For BaTiO3 (P6_3/mmc), the mean nearest-neighbour distance should reach 2.1415 Å, give or take 0.0010 Å. The setting varied is the strain along [0001] under uniaxial stress, and each run uses SevenNet-0+D3(BJ) in SevenNet. Runs are available only at the following settings: -2, -1, 0, +1 and +2 %.

The search starts at 0 %, which gives 2.1476 Å. The value so far is too high. Since stretching a crystal usually moves its atoms apart, the next setting to try is -1 %, and it gives 2.1414 Å.

This is close enough to 2.1415 Å, so no further runs are needed. To hit 2.1415 Å exactly, interpolation between the runs gives a setting of about -0.98 %.